Finding the pressure at which CS14 (R-3m) attains a chosen effective hole mass

This section concerns the pressure needed for the effective hole mass of CS14 (R-3m) to reach 2.33 mₑ, within a tolerance of 0.03 mₑ. I ran HSE06+D3 calculations in VASP at successive settings. Calculations can be carried out only at the following settings: 0, 0.5, 1 and 2 GPa.

The first run, at 0 GPa, gave 2.89 mₑ. Starting from an extreme setting gave a value that was too high. With every remaining setting on one side, 0.5 GPa was tried next, and the result was 2.44 mₑ. This step went the right way but fell short, so the next run used 1 GPa. It gave 2.35 mₑ. This is close enough to 2.33 mₑ to fall within the tolerance, so no further runs were needed.